**Searching crystals that contain lithium for a target static permittivity**

Which of 11 crystals that contain lithium has a static permittivity of 5.9, within 0.4? The static permittivity is calculated for one candidate at a time with PBEsol in VASP. Previous calculations have determined the band gap of each candidate. These values are collected in the table below.

```json
[
  {"candidate": "LiScO2 (P4_12_12)", "band gap (eV)": 4.3},
  {"candidate": "LiMgAlF6 (P312)", "band gap (eV)": 7.7},
  {"candidate": "Na2LiAlH6 (Fm-3m)", "band gap (eV)": 2.5},
  {"candidate": "Li8GeSnO8 (Amm2)", "band gap (eV)": 3.2},
  {"candidate": "LiInTe2 (I-42d)", "band gap (eV)": 1.5},
  {"candidate": "LiYSe2 (R-3m)", "band gap (eV)": 1.3},
  {"candidate": "Cs2LiBiBr6 (Fm-3m)", "band gap (eV)": 2.8},
  {"candidate": "NaLi3Al4O8 (C2)", "band gap (eV)": 4.3},
  {"candidate": "LiGaC (half-Heusler)", "band gap (eV)": 0.9},
  {"candidate": "LiN3 (R-3m)", "band gap (eV)": 3.6},
  {"candidate": "CsLiCl2 (P4/nmm)", "band gap (eV)": 5.2}
]
```

For crystals that contain lithium, earlier results indicate that the static permittivity is mostly lower where the band gap is larger. The search uses this to decide which candidate to try.

1. The first crystal to be calculated is Na2LiAlH6, and the result is 11.7.
2. Since the value is too high, a candidate with a larger band gap is chosen next. This is CsLiCl2, whose band gap is 5.2 eV, and its result is 7.5.
3. The result is above the target. The search therefore moves to a crystal with a larger band gap, LiMgAlF6 (7.7 eV), which gives 5.8.

The search is complete after three runs, because this crystal matches the target within the tolerance.